We want to find the biaxial strain in the (010) plane at which Si3GeO8 (Cmmm) has a mean nearest-neighbour distance of 1.79 Å, allowing 0.01 Å either way. Each run is a calculation with PET-MAD-S 1.6 in UPET. Runs are available at -3, -1.5, 0, +1.5 and +3 % and at no other settings.

Starting at −1.5 %, the calculation returns 1.76 Å. It helps to recall that stretching a crystal usually moves its atoms apart. With the value too low, this points us toward 0 %, which gives 1.77 Å.

A linear estimate from the last two runs points to about +3.0 %. The nearest setting available is +3 %, and there the result is 1.81 Å. Drawing a straight line through the last two results, we expect the target near +1.5 %. We run at +1.5 %, the closest setting we can use, and get 1.79 Å. This result is close enough to the target, so the search stops after four runs.